The question here is which biaxial strain in the (001) plane sets the density of FeNi6Pt (P4/mmm) to 10.84 g/cm³, within 0.02 g/cm³, and we answer it with PET-OMat-S calculations in UPET. Only the settings -4.5, -3, -1.5 and 0 % are open to calculation.

We start at -1.5 % and obtain 10.97 g/cm³.

The value so far is too high. Since stretching a crystal usually lowers its density, the next run moves to 0 %, which gives 10.83 g/cm³.

This is close enough to the target of 10.84 g/cm³, which ends the search after two runs.

The runs, interpolated, give about -0.11 % for exactly 10.84 g/cm³.